Screening of crystals of three elements for a given effective electron mass

Which of 11 crystals of three elements has an effective electron mass of 0.315 mₑ, within 0.030 mₑ? Candidates are run in turn with WC in SIESTA. Starting point: minimum direct gap per candidate, from earlier calculations.

| candidate | structure | minimum direct gap (eV) |
|---|---|---|
| ZrCdN2 | R-3m | 2.2 |
| Zn2TeSe | R3m | 0.5 |
| MgCd3S4 | Amm2 | 1.5 |
| KTlO | C2/m | 1.7 |
| Sr2CaTe3 | P-3m1 | 2.6 |
| ZrRuTe | half-Heusler | 1.2 |
| MgGeAs2 | I-42d | 0.5 |
| Al4Sb3P | P-43m | 0.9 |
| Al3GaS6 | R3 | 2.1 |
| Mg2ZrO4 | spinel | 4.7 |
| Nb2MoO8 | Cmm2 | 1.5 |

Guiding rule, from earlier results for crystals of three elements: the minimum direct gap and the effective electron mass mostly rise together, so a larger minimum direct gap points to a larger effective electron mass. The search begins with Mg2ZrO4, for which the result is 0.389 mₑ. The result is too high. Sr2CaTe3, with a smaller minimum direct gap (2.6 eV), follows and gives 0.307 mₑ. This is the crystal that was looked for, and the search ends.